Finding the thickness of a film with (110) faces that gives InAgSe2 (I-42d) a set electron affinity

Using PBE+D3(BJ) in VASP, we searched for the thickness of a film with (110) faces giving an electron affinity of 4.71 eV for InAgSe2 (I-42d), to within 0.03 eV. The structures had been relaxed beforehand with PBE. Runs were possible only at 4.4, 6.6, 8.8 and 10.9 Å.

Starting at 8.8 Å, we obtained 4.58 eV. Too low, with no direction known from one run: the next run was at 6.6 Å and gave 4.31 eV. The previous step led away from the target, so 10.9 Å came next. It gave 4.70 eV. It was within the tolerance, so the search stopped there.